**Search among crystals that contain zinc for a chosen mean nearest-neighbour distance**

Among 9 crystals that contain zinc, one is sought whose mean nearest-neighbour distance lies within 0.0300 Å of 2.4008 Å. Candidates are calculated one after the other, using CHGNet 0.3.0 in the chgnet package.

The mean atomic mass of each candidate is already known and listed below.

```
candidate	mean atomic mass (u)
TmZn (CsCl type)	117.16
ZnCu3S4 (P-43m)	48.03
ZnCd5O6 (P-6m2)	60.29
Zn3Ni3Au2 (P-4m2)	95.77
ZnS (P6_3mc)	48.72
ZnS (zinc blende)	48.72
ScZnGaO4 (R3m)	34.87
ZnNi2O4 (spinel)	35.25
ZnGeAs2 (I-42d)	71.96
```

Among crystals that contain zinc, those with a higher mean atomic mass mostly have a larger mean nearest-neighbour distance. The search uses this as a guide.

The first run is for ZnNi2O4. Its mean nearest-neighbour distance is 1.9799 Å. The result is below the target. The next candidate should have a higher mean atomic mass. ZnGeAs2, at 71.96 u, gives 2.4880 Å. The last two points, joined by a straight line, reach the target near a mean atomic mass of 65.66 u. ZnCd5O6 is the nearest candidate left (60.29 u). It gives 2.2217 Å. This search ends with no crystal found. It used three runs. The wanted mean atomic mass is expected between 60.29 u and 71.96 u, based on the results and the search rule. The candidates not yet computed all fall outside that range. The best result is 2.4880 Å, obtained for ZnGeAs2.